### Finding the strain along [001] under uniaxial stress that gives Ga2InN3 (I-4m2) a chosen uniaxial stress

The task is to find the strain along [001] under uniaxial stress at which Ga2InN3 (I-4m2) has a uniaxial stress of 2.71 GPa. A deviation of 0.30 GPa is allowed. Each run uses PBE in GPAW 26.7.0. The calculations can be done only at -2, -1, +1 and +2 %.

At +1 %, the first run gives 1.31 GPa. The last result was too low. The next step follows from the fact that more stretching needs more tensile stress. We therefore try +2 %. The run gives 2.70 GPa. The value lies within the tolerance. We stop after two runs.